The task is to pick out, from 9 crystals that contain gallium, a crystal whose maximum zone-centre phonon frequency without LO shift is 367.43 cm⁻¹ within 10.00 cm⁻¹. Candidates are run one after another with LDA in ABINIT 10.8.3. Previously calculated mean nearest-neighbour distance per candidate:

```
candidate    structure  mean nearest-neighbour distance (Å)
Al2GaAsP2        I-4m2                               2.3632
GaInAs2          P-4m2                               2.4861
GaInSb2          P-4m2                               2.6766
LiGa2Pt        Heusler                               2.6087
HfGaAu2        Heusler                               2.8032
GaSb       zinc blende                               2.6176
GaInP2           P-4m2                               2.3943
GaP        zinc blende                               2.3329
GaInN2           P-4m2                               1.9941
```

In earlier results for crystals that contain gallium, a lower maximum zone-centre phonon frequency without LO shift was mostly found together with a larger mean nearest-neighbour distance. This steers the choice. The first crystal calculated is GaInSb2, giving 203.87 cm⁻¹. That is below the target. Moved to a smaller mean nearest-neighbour distance with GaInP2, at 2.3943 Å. Result: 342.95 cm⁻¹. From a linear estimate the target should lie at a mean nearest-neighbour distance of about 2.3446 Å. The nearest candidate still untried is GaP, at 2.3329 Å, which gives 365.05 cm⁻¹. This is the crystal sought (target 367.43 cm⁻¹). Search stopped after three runs.